## Matching a wanted electron affinity among films that contain gallium

Which of 13 films that contain gallium has an electron affinity of 5.0 eV, within 0.1 eV? To answer this, the candidates are calculated one at a time with LDA in SIESTA 5.4.2. These calculations start from structures relaxed with PBE.

Below, the band gap of each candidate is given. All values stem from earlier calculations.

```
candidate	crystal structure	film	band gap (eV)
GaInBAs3(11-20)	P3m1	7.9 Å	0.72
Ga3SbAsP(11-20)	P3m1	6.2 Å	0.33
AlGa2As3(11-20)	P3m1	4.1 Å	1.74
Ga2In3AsP4(11-20)	R3m	4.1 Å	1.80
Al4GaSb5(11-20)	R3m	8.8 Å	0.77
GaInAs2(11-20)	R3m	4.2 Å	1.56
GaIn2N3(100)	Cmc2_1	5.2 Å	0.18
MgGaInO4(11-20)	R3m	8.5 Å	1.54
GaP(0001)	R-3m	6.4 Å	1.60
AlGaTlP3(010)	Imm2	6.0 Å	0.32
Ga2AsP(11-20)	R3m	8.0 Å	1.14
Al2GaAsP2(11-20)	P3m1	3.9 Å	2.02
Ga2Se3(010)	Cc	6.0 Å	1.37
```

Earlier results for films that contain gallium show that those with a larger band gap mostly have a smaller electron affinity. This guides the choice.

First, Ga2AsP(11-20) is calculated. The result is 4.1 eV. This lies below the target. A crystal with a smaller band gap is tried next: GaIn2N3(100), at 0.18 eV. The result is 4.9 eV. This is the crystal that was looked for. The search ends here.